Among 9 crystals that contain ruthenium, the aim is to find one with a Fermi velocity of 4.457 ×10⁵ m/s, within 0.090 ×10⁵ m/s, by calculating the Fermi velocity with PBE in Quantum ESPRESSO 7.5 for one candidate after another. Earlier calculations provide the mean nearest-neighbour distance for every candidate, as collected in the following table.

| candidate | mean nearest-neighbour distance (Å) |
|---|---|
| CoRu2Mo (P-6m2) | 2.61 |
| TaAlRu2 (P4/mmm) | 2.67 |
| Co2NiRu (Pmm2) | 2.53 |
| AlAgRhRu (F-43m) | 2.68 |
| VRuSi (half-Heusler) | 2.47 |
| NbRu (P4/mmm) | 2.76 |
| Al2RhRu (Heusler) | 2.60 |
| TaNbRu2 (I4/mmm) | 2.76 |
| HfRuN2 (P-6m2) | 2.23 |

For crystals that contain ruthenium, earlier results indicate that the Fermi velocity is mostly higher where the mean nearest-neighbour distance is larger. The search uses this as a guide.

For AlAgRhRu, the first candidate, the result is 2.807 ×10⁵ m/s.

The value falls short, so the choice falls on a larger mean nearest-neighbour distance: NbRu (2.76 Å) yields 4.428 ×10⁵ m/s.

Since this is within the tolerance of the target value, this crystal is the one that was looked for, found after two runs.